The task here is to find the thickness of a film with (001) faces that brings the density of states near the Fermi level of VNi2 (Immm) to 1.207 states/eV per atom, with a tolerance of 0.040 states/eV per atom. The answer comes from calculations with LDA using FLEUR. These calculations start from structures that had been relaxed with PBEsol, not with the method used for the values themselves. Calculations are available only at the following settings: 3.8, 7.5, 11.3 and 15 Å.

A first run at 7.5 Å yields 1.418 states/eV per atom.

Too high, then. One result alone does not show the direction, so the next run is at 11.3 Å. The result is 1.195 states/eV per atom.

The search therefore ends after two runs, since the result is within the tolerance.